Which of the crystals that contain oxygen reaches the wanted electronic permittivity

We searched 12 crystals that contain oxygen for one with an electronic permittivity of 3.978, to within 0.100. Candidates were calculated one after the other with PBE in VASP.

Below, the candidates are listed together with their band gap from earlier calculations.

```
candidate,structure,band gap (eV)
TiGe2O6,C222,3.95
SrHfTiPbO6,F-43m,2.53
KLaHfTiO6,F-43m,2.35
AlIn2BO6,R32,2.08
SiGeO4,Pmn2_1,2.56
BaBe3O4,P-62c,4.32
RbTaO3,cubic perovskite,2.02
CdSiO3,R-3c,2.40
LaScAl2O6,Imm2,3.70
RbIO3,R3m,2.84
Ca2ZrTiO6,Amm2,3.00
SrYGaO4,I4mm,3.76
```

For crystals that contain oxygen, earlier results indicate that the electronic permittivity is mostly lower where the band gap is larger. The choice of candidates follows this trend.

The search begins with SrHfTiPbO6. Its electronic permittivity is 6.270. Since the result is too high, we moved to a larger band gap and calculated BaBe3O4 (4.32 eV), obtaining 3.349. A straight line through the last two results puts the target at a band gap of about 3.93 eV. Of the candidates left, TiGe2O6 comes nearest (3.95 eV), and it gives 2.973. The rule of thumb fails for TiGe2O6, whose result lies further from the target. The band gap alone does not determine the outcome, so we proceed with further candidates. Since the result is too low, we moved to a smaller band gap and calculated RbIO3 (2.84 eV), obtaining 3.375. The result falls short of the target, which points to a crystal with a smaller band gap. For SiGeO4, with 2.56 eV, the value is 3.934. This crystal is the one we were looking for, and the search ends here.